Using VASP with rev-vdW-DF2, a series of runs is made to locate the biaxial strain in the (001) plane at which the mean nearest-neighbour distance of GeSnO2 (P4/nmm) matches 2.1806 Å to within 0.0010 Å. Calculations can be run only at the following settings: -0.8, 0, +0.8 and +1.6 %.

The first run, at 0 %, gives 2.1646 Å. The value so far is too low. Since stretching a crystal usually moves its atoms apart, the next setting lies on the side this indicates, and +0.8 % gives 2.1724 Å. On a linear estimate from the two most recent runs, the target lies near +1.64 %. A run at +1.6 %, the nearest available setting, gives 2.1804 Å. That lies within tolerance of the target of 2.1806 Å, and the search stops after three runs.